## Share of Ta replaced by In as a control parameter for the density of states near the Fermi level of Ta (bcc)

For Ta (bcc), we look for the share of Ta replaced by In that gives a density of states near the Fermi level of 0.46 states/eV per atom, accepting a deviation of 0.02 states/eV per atom. The runs are done with CP2K at the PBE level. Structural relaxation was done beforehand, with PBEsol. For this question, only the settings 0, 37.5, 62.5, 75 and 100 % are open to us in the runs.

We begin with 75 %, which yields 0.50 states/eV per atom.

The result lies above the target. Since one run gives no direction, we probe at 37.5 % and get 0.97 states/eV per atom.

The direction was wrong. We therefore go to 100 %, on the opposite side, and obtain 0.45 states/eV per atom.

This lies within the tolerance around the target of 0.46 states/eV per atom, so the search ends after three runs.